Crystals of space group R-3: search by maximum zone-centre phonon frequency without LO shift

The goal is a maximum zone-centre phonon frequency without LO shift of 1279.3 cm⁻¹, within 20.0 cm⁻¹, among 11 crystals of space group R-3. We calculate candidates one by one with r2SCAN in the unnamed plane-wave code. Earlier calculations give the mean nearest-neighbour distance for every candidate, as the following table shows.

\begin{tabular}{lr}
\hline
candidate & mean nearest-neighbour distance (Å) \\
\hline
In2S3 & 2.59 \\
C & 1.49 \\
ZnSnO3 & 2.03 \\
La2ZnSiO6 & 1.96 \\
ZnSiO3 & 1.81 \\
Al3InO6 & 1.89 \\
CaPbO3 & 2.18 \\
NbGaF6 & 1.99 \\
Ba2TaBiO6 & 2.18 \\
NbGaBr6 & 2.60 \\
ZnGeO3 & 1.90 \\
\hline
\end{tabular}

Earlier results for crystals of space group R-3 suggest a rule of thumb. If the mean nearest-neighbour distance is larger, the maximum zone-centre phonon frequency without LO shift is mostly lower, and this steers the search.

Our first calculation, for CaPbO3, yields 552.6 cm⁻¹. We need a higher result, so we take C, with a smaller mean nearest-neighbour distance of 1.49 Å. The calculation gives 1284.1 cm⁻¹. This is the crystal we look for, and no further candidates are needed.